**A target minimum direct gap among crystals of four elements**

To find which of 11 crystals of four elements reaches a minimum direct gap of 1.5 eV within 0.1 eV, the candidates are calculated one by one with r2SCAN in VASP 6.6.1. Before these calculations, all structures were relaxed with PBEsol. For all candidates, the known mean atomic mass is given in the following table.

```
candidate	structure	mean atomic mass (u)
Li2AuAsO4	P-42m	43.72
MgZnSi2O6	Cm	24.18
LiV2HO6	R3	20.58
Hf2SiGeO8	Cmmm	48.81
Ca2ZnCl2O2	I4/mmm	35.49
KNaTa2O6	Amm2	52.00
Y2ScAlO6	P4/mmm	34.57
NaLaSn2O6	I-42m	49.53
Sr2HfSnN4	C2/m	66.06
Ti2Pt2SiGe	R3m	97.77
LiSiBO4	I-4	15.69
```

Earlier results for crystals of four elements show that those with a higher mean atomic mass mostly have a smaller minimum direct gap. This guides the choice among the candidates. For Sr2HfSnN4, the first candidate, the minimum direct gap comes out as 1.8 eV. The result is too high, so the next candidate should have a higher mean atomic mass: Ti2Pt2SiGe, at 97.77 u, which gives 1.5 eV. With this result inside the tolerance, the search among crystals ends after two runs.